Search over 12 crystals of three elements for an elastic constant C11 of 169.11 GPa, within 10.00 GPa. Method: LDA. Program: CP2K. One candidate per run.

The table below gives the mean nearest-neighbour distance of every candidate. These values come from earlier calculations.

| candidate | structure | mean nearest-neighbour distance (Å) |
|---|---|---|
| Ge2SnS3 | P3m1 | 2.5995 |
| GaAlN2 | P3m1 | 1.8931 |
| NaInTe2 | I4/mcm | 2.9697 |
| Al3P2N | P3m1 | 2.1124 |
| Al2GeSe | I-42d | 2.4346 |
| In3As2P | I-4m2 | 2.5794 |
| GaAlN2 | R-3m | 2.0393 |
| AsTeI | P3m1 | 2.8602 |
| Al2GaSb3 | P3m1 | 2.6324 |
| ZnHgS2 | P6_3mc | 2.3528 |
| InAlN2 | P3m1 | 1.9390 |
| CdHgS2 | P-4m2 | 2.5150 |

For crystals of three elements, earlier results indicate that the elastic constant C11 is mostly lower where the mean nearest-neighbour distance is larger. The search uses this to decide which candidate to try.

1. First candidate: AsTeI, with 75.44 GPa.
2. The result is below the target. Al2GaSb3 has a smaller mean nearest-neighbour distance (2.6324 Å) and is tried next. It gives 106.03 GPa.
3. A straight line through the last two points meets the target near a mean nearest-neighbour distance of 2.1627 Å. Among those left, Al3P2N is nearest with 2.1124 Å. Its result is 173.66 GPa.

This crystal meets the target. Done.